The aim was to find the pressure at which the lattice parameter c of TiTaSiC (R3m) reached 19.42 Å, within 0.01 Å. This was determined by calculations with SevenNet-l3i5 in SevenNet 0.13.0. No settings other than 0, 1.5, 3, 4.5 and 6 GPa could be used for the runs.

The first run, at 4.5 GPa, gave 19.35 Å.
The current value was too low, and because pressure usually shortens the lattice parameters, the search turned to the side this implied. At 3 GPa the result was 19.38 Å.
A linear estimate from the last two runs placed the target near 1.0 GPa. The run was made at the closest available setting, 1.5 GPa, and gave 19.42 Å.
This value satisfied the tolerance set for the target, and the search finished after three runs in total.